**Which of the films with (100) faces has the wanted ionisation energy?**

The goal is an ionisation energy of 5.56 eV, within 0.20 eV. The candidates are 11 films with (100) faces. We calculate them one after the other with rSCAN, using VASP. Before these calculations, the structures were relaxed with a different method, PBE. Here is the band gap for each candidate, taken from earlier calculations.

<table>
<tr><th>candidate</th><th>crystal structure</th><th>film</th><th>band gap (eV)</th></tr>
<tr><td>Pb5Se4S(100)</td><td>Immm</td><td>8.7 Å</td><td>1.4</td></tr>
<tr><td>YInN2(100)</td><td>P4/nmm</td><td>8.6 Å</td><td>0.1</td></tr>
<tr><td>Al3SbAs2(100)</td><td>I-4m2</td><td>6.3 Å</td><td>0.2</td></tr>
<tr><td>Al2InAs2P(100)</td><td>Imm2</td><td>8.2 Å</td><td>1.5</td></tr>
<tr><td>HfTiO4(100)</td><td>I-4m2</td><td>7.8 Å</td><td>3.3</td></tr>
<tr><td>ZrO2(100)</td><td>I4_1/amd</td><td>10.1 Å</td><td>4.2</td></tr>
<tr><td>Si2SnC3(100)</td><td>Imm2</td><td>9.7 Å</td><td>0.5</td></tr>
<tr><td>PrClO(100)</td><td>P4/nmm</td><td>4.0 Å</td><td>1.1</td></tr>
<tr><td>SiGeO4(100)</td><td>Cmmm</td><td>9.2 Å</td><td>2.9</td></tr>
<tr><td>SnSiO4(100)</td><td>P2_1</td><td>9.3 Å</td><td>3.0</td></tr>
<tr><td>Na5SrCaP3(100)</td><td>I-4m2</td><td>9.9 Å</td><td>0.2</td></tr>
</table>

For films with (100) faces, earlier results show that a larger band gap mostly goes with a higher ionisation energy. We use this to pick the next candidate. Candidate 1 is Na5SrCaP3(100). We get an ionisation energy of 2.47 eV. The result is too low, so we go to a larger band gap. The next candidate is SiGeO4(100) (band gap 2.9 eV). We get 8.26 eV. A straight line through the last two results reaches the target at a band gap of about 1.6 eV. The nearest remaining candidate is Al2InAs2P(100), with 1.5 eV. We get 5.63 eV. The search ends here, after three runs. This is the crystal we looked for.